The target is a minimum direct gap of 1.0 eV, within 0.1 eV, among 8 crystals of space group P-4m2. Calculations with optB86b-vdW in VASP 6.6.1 were done for one candidate at a time. The crystal structures had already been relaxed with PBEsol before these calculations were done.

The following table lists the known mean atomic mass of each candidate.

\begin{tabular}{lr}
\hline
candidate & mean atomic mass (u) \\
\hline
InAlSb2 & 96.3 \\
GaIn3As2P2 & 78.2 \\
LaNbO4 & 49.3 \\
TiSi3C4 & 22.5 \\
LuNbO4 & 55.3 \\
ScNbO4 & 33.6 \\
Zn2TeS & 72.6 \\
AlGa2InAs4 & 72.6 \\
\hline
\end{tabular}

Previous results indicate that, for crystals of space group P-4m2, those with a higher mean atomic mass tend to have a smaller minimum direct gap. I used this to select the candidates. The search started with GaIn3As2P2, giving a minimum direct gap of 0.2 eV. The result falls short of the target, so LaNbO4 was chosen for its lower mean atomic mass (49.3 u). It gives 2.0 eV. The value is above the target, so the next candidate has a higher mean atomic mass. This is Zn2TeS (72.6 u), which gives 0.9 eV. This is within the tolerance, so this crystal is the one that was being looked for.